Searching among crystals that contain sulfur for a crystal with a given extinction coefficient at 589 nm

Here I look among 10 crystals that contain sulfur for one with an extinction coefficient at 589 nm of 0.6 within 0.1, calculating each candidate in turn with PBEsol in VASP. The table below shows the minimum direct gap for every candidate, taken from earlier calculations.

```
candidate         minimum direct gap (eV)
ScCuS2 (I-42d)                        1.3
Ga2TeSeS (Cc)                         1.8
Sc2CuAgS4 (I-4)                       1.6
NaHS (Pmc2_1)                         3.0
AlCuS2 (I-42d)                        1.8
AlGaTeS2 (Pmm2)                       2.3
CuBS2 (I-42d)                         1.6
ScCuS2 (P-4m2)                        1.8
Ga2TeS2 (I4_1md)                      2.1
ScAg2BiS4 (P2/m)                      1.2
```

I choose using a trend from earlier results for crystals that contain sulfur: where the minimum direct gap is larger, the extinction coefficient at 589 nm is mostly lower. I begin with ScCuS2 (I-42d) and get an extinction coefficient at 589 nm of 0.9. To bring the value down I need a larger minimum direct gap, so I calculate Sc2CuAgS4 (1.6 eV) and find 0.6. With this I have found the crystal for the target of 0.6 after two runs.